## Which of the crystals of four elements meets a longitudinal speed of sound target

The search covers 11 crystals of four elements. Sought: a longitudinal speed of sound of 6.00 km/s within 0.10 km/s, calculated with PBE in VASP, one candidate per run.

Earlier calculations give the following mean nearest-neighbour distance for the candidates.

```
candidate            mean nearest-neighbour distance (Å)
SiGe3N4O2 (P1)                                      1.75
ZrSnPb2O6 (Cm)                                      2.13
SnPbSeS (R3m)                                       2.96
LuInCu2O4 (P-3m1)                                   1.94
Sc3Al2GaN6 (C2/m)                                   2.13
Al6Cd4SO12 (I-43m)                                  1.89
AlGa3SbP3 (Amm2)                                    2.42
Ga5SbAs2P2 (R3m)                                    2.45
AlGaIn2P4 (P-42m)                                   2.44
K2InAgCl6 (Fm-3m)                                   2.79
Zr4Co4Bi3Sb (P-43m)                                 2.67
```

The choice of candidate relies on earlier results for crystals of four elements, in which a larger mean nearest-neighbour distance mostly came with a lower longitudinal speed of sound. Run 1: LuInCu2O4. Result 5.02 km/s. A smaller mean nearest-neighbour distance should raise the result. Candidate SiGe3N4O2 (1.75 Å) gives 6.45 km/s. The last two results, joined by a straight line, place the target near a mean nearest-neighbour distance of 1.81 Å. Of the remaining candidates, Al6Cd4SO12 (1.89 Å) is closest. Result 6.06 km/s. The target was 6.00 km/s, and this crystal meets it. Search stopped after three runs.